# How to search crystals that contain bismuth for a target formation energy

Our goal is a crystal with a formation energy of -2.15 eV/atom, within 0.09 eV/atom, chosen from 15 crystals that contain bismuth. The calculations use PBEsol in VASP 6.6.1, and we run them for one candidate at a time. The table below lists the volume per atom of each candidate, known from earlier calculations.

| candidate | structure | volume per atom (Å³) |
|---|---|---|
| SiBi7 | Pm-3m | 31.591 |
| Bi4TeSe3 | R-3m | 28.178 |
| KNb2BiO6 | P4/mmm | 13.211 |
| LaYSc3BiO9 | Cm | 13.042 |
| GeBi2Te4 | I-4m2 | 32.390 |
| Li9Bi2Sb | Immm | 17.919 |
| Al4BiSbP2 | Pmm2 | 25.039 |
| Li2LaBiS4 | C2/m | 21.490 |
| In4Bi3Sb | I4mm | 28.828 |
| Fe2BiAsO6 | R3 | 11.693 |
| AlIn2BiAs2 | Cm | 29.093 |
| Li4TaV2BiO12 | R3 | 10.135 |
| InBiO3 | Cm | 15.946 |
| ScGaBi2O6 | R-3 | 12.668 |
| Cu4BiP3S4 | Pm | 18.567 |

Among crystals that contain bismuth, a larger volume per atom mostly goes together with a higher formation energy, as earlier results show. This gives us a useful hint for choosing the next candidate. We start with ScGaBi2O6, whose formation energy comes out as -2.02 eV/atom. Since the value exceeds the target, the next candidate should have a smaller volume per atom. The calculation for Fe2BiAsO6, whose volume per atom is 11.693 Å³, gives -1.21 eV/atom. This is further from the target than before, which the rule of thumb did not predict for Fe2BiAsO6. Clearly, other things besides the volume per atom play a part. We keep searching. To bring the value down, a crystal with a smaller volume per atom is needed. Li4TaV2BiO12, with a volume per atom of 10.135 Å³, gives -2.17 eV/atom. We can stop here: this crystal meets the target of -2.15 eV/atom.